Runs with PBEsol in Quantum ESPRESSO were used to locate the biaxial strain in the (001) plane at which the longitudinal speed of sound of C (diamond) equals 18.54 km/s to within 0.06 km/s. Only -2.4, -1.2, 0, +1.2 and +2.4 % are available as settings for the runs.

The first run, at 0 %, gives 18.03 km/s.

The value is below the target. With a single point the direction is unknown, so I tried +1.2 % next, which gives 17.74 km/s.

Linearly, the last two runs point to about -2.1 %. The nearest setting is -2.4 %, and the calculation there gives 18.57 km/s.

That is within the tolerance, so the search stops here.

Here are all the runs described above, in the order they were made:

| strain (%) | longitudinal speed of sound (km/s) |
|---|---|
| 0 | 18.03 |
| 1.2 | 17.74 |
| -2.4 | 18.57 |